We want the mean nearest-neighbour distance of SiGe3 (P-6m2) to be 2.4130 Å, give or take 0.0007 Å. The setting we change is the strain along [1-100] under uniaxial stress. Each run is an AM05 calculation in VASP. Only a fixed set of settings can be run: -1, 0, +1 and +2 %.

The first run, at 0 %, gives 2.4220 Å.

With the value too high, we look to what we know: stretching a crystal usually moves its atoms apart. This points to −1 %, which gives 2.4133 Å.

That is within the tolerance, so the search stops here.